**Finding the pressure at which FeCoPb2O6 (Fm-3m) reaches a target mean nearest-neighbour distance**

At which pressure does the mean nearest-neighbour distance of FeCoPb2O6 (Fm-3m) reach 2.0072 Å, within 0.0020 Å? Calculations with LDA in VASP 6.6.1 should answer this. Only a fixed set of settings can be run here: 0, 4, 8 and 12 GPa.

A first run at 0 GPa comes out at 2.0328 Å. We are too high at the moment. Since pressure usually brings the atoms closer together, 4 GPa is the sensible next step. It comes out at 2.0189 Å.

The last two runs, joined by a straight line, point to about 7.4 GPa. So the next run is at 8 GPa, the nearest setting available, and it gives 2.0068 Å. Close enough to the target of 2.0072 Å. The search ends after three runs.